Identification of a crystal of prescribed band gap among crystals that contain sulfur

A band gap of 1.9 eV, within 0.1 eV, was sought among 10 crystals that contain sulfur by calculating one candidate at a time with HSE06@PBE in GPAW 26.7.0. The geometries were taken from an earlier relaxation with r2SCAN+D3(BJ).

For all candidates, the mean atomic mass is known in advance, as listed below.

```
candidate,structure,mean atomic mass (u)
NbS2Cl2,C2/m,46
W2SeS3,P2_1/m,90
Ga2In2Te2SeS,Cm,92
WMo3Se2S6,Pmm2,68
Bi3SbTe5S,Cm,142
Zr2Hf3Se7S3,P3m1,91
GeSn3Se4S4,P-3m1,73
Ga6Te4SeS,Cm,87
Ga3InTe2SeS,Cm,86
ZrHfSnS6,P3m1,65
```

Earlier results for crystals that contain sulfur show that those with a higher mean atomic mass mostly have a smaller band gap. This relation was used to guide the choice of candidates. The first candidate is Bi3SbTe5S, whose band gap was calculated as 0.6 eV. As the value fell short of the target, Ga3InTe2SeS, whose mean atomic mass is lower at 86 u, was calculated next and gave 0.8 eV. A crystal with a lower mean atomic mass was needed after this low value, and NbS2Cl2, at 46 u, was calculated, giving 2.3 eV. The two most recent results, joined by a straight line, point to a mean atomic mass of roughly 57 u. ZrHfSnS6, with 65 u, is the nearest remaining candidate, and its calculation gave 1.9 eV. This crystal was therefore identified as the one sought, after four runs.